Selecting from crystals of three elements by band gap

Which of 9 crystals of three elements has a band gap of 0.808 eV, to within 0.100 eV? To answer this, the band gap is calculated for one candidate at a time, with PBEsol+D3 in GPAW 26.7.0. The crystal structures had been relaxed beforehand with another method, PBE+D3(BJ).

The table below gives the mean atomic mass of each candidate, which is known in advance.

```
candidate  structure  mean atomic mass (u)
Ga2SeS         P-6m2                  62.6
Al4Se3S         P3m1                  47.1
Cu2SbBr         P3m1                  82.2
AlHO2           Pnnm                  15.0
Bi2Se2O       P4/nmm                 118.4
ZnSn3O4         I4mm                  60.7
BiSbI6            R3                 136.5
BPTe4           I222                  92.0
BaSnF4        P4/nmm                  55.3
```

Among crystals of three elements, a higher mean atomic mass has mostly gone together with a smaller band gap in earlier results, and this is used to choose among the candidates. The search begins with BPTe4, for which the calculation gives 0.000 eV. As the result lies below the target, the next choice is Cu2SbBr, with a lower mean atomic mass of 82.2 u. It gives 0.000 eV. The result is below the target. We therefore move to a lower mean atomic mass and take Ga2SeS (62.6 u), which gives 0.962 eV. The search ends here without a match. Judging by the results so far and the rule that guided the search, the crystal sought should have a mean atomic mass between 62.6 u and 82.2 u, yet none of the candidates still untried falls in that range. The closest result was that of Ga2SeS, at 0.962 eV.